We look for the biaxial strain in the (001) plane at which Ni3Pt3SiGe2 (Pm) has a mean nearest-neighbour distance of 2.3237 Å. A deviation of up to 0.0020 Å is accepted. The calculations use PBEsol in Quantum ESPRESSO 7.5. We can run calculations at the following settings only: -4.5, -3, -1.5 and 0 %.

The search starts at -1.5 %. The result is 2.3524 Å. The current value is too high. From physics, stretching a crystal usually moves its atoms apart. The search therefore moves to -3 %. This run gives 2.3394 Å. A linear estimate from the last two runs puts the target near -4.8 %. The closest setting that can be used is -4.5 %. The run there gives 2.3240 Å. This is within the tolerance of the target. The search stops here.

The table below lists all runs described above, in the order in which they were made.

| strain (%) | mean nearest-neighbour distance (Å) |
|---|---|
| -1.5 | 2.3524 |
| -3 | 2.3394 |
| -4.5 | 2.3240 |